You wanted to know at which biaxial strain in the (0001) plane WMoSe2S2 (P-6m2) has a maximum zone-centre phonon frequency without LO shift of 462.17 cm⁻¹, to within 2.00 cm⁻¹. I ran PBE+D3(BJ) in GPAW at several settings to find out. The setup allows runs at -3, -1.5, 0, +1.5 and +3 %, but not at any other setting.

At 0 %, the first result was 455.92 cm⁻¹. It came out too low. To find out which way to go, I ran +1.5 % as well and got 447.71 cm⁻¹. From a linear estimate through the last two runs, the target should be at about -1.1 %. At -1.5 %, the nearest available setting, the result was 463.48 cm⁻¹. Since that falls inside the tolerance, no further runs were needed. In total it took three runs.